# Searching among single layers that contain sulfur for a chosen minimum direct gap

Among 11 single layers that contain sulfur, the aim is one with a minimum direct gap of 1.43 eV, give or take 0.03 eV. The minimum direct gap is calculated with r2SCAN+D3(BJ) in VASP for one candidate after another. Earlier calculations already give the mean nearest-neighbour distance of each candidate, as the table shows.

```
candidate   mean nearest-neighbour distance (Å)
Sb4Te4SeS                                2.8691
WSeS                                     2.4513
W2SnSe2S4                                2.4628
Mo2SeS3                                  2.4201
Bi2Te2S                                  3.0159
Mo4Te2SeS5                               2.4603
Bi3SbTe4S2                               2.9286
W2TeSe2S                                 2.5018
ZnPS3                                    2.1285
Zr3Se2S4                                 2.5916
ZrHf2Te2S4                               2.6119
```

Among single layers that contain sulfur, a larger mean nearest-neighbour distance has mostly gone together with a smaller minimum direct gap in earlier results, and that pattern guides the search.

The search starts with WSeS, which gives 1.84 eV. Too high, then. Next is ZrHf2Te2S4, whose mean nearest-neighbour distance of 2.6119 Å is larger, and it yields 1.43 eV. That matches the target of 1.43 eV, so this crystal is the one sought.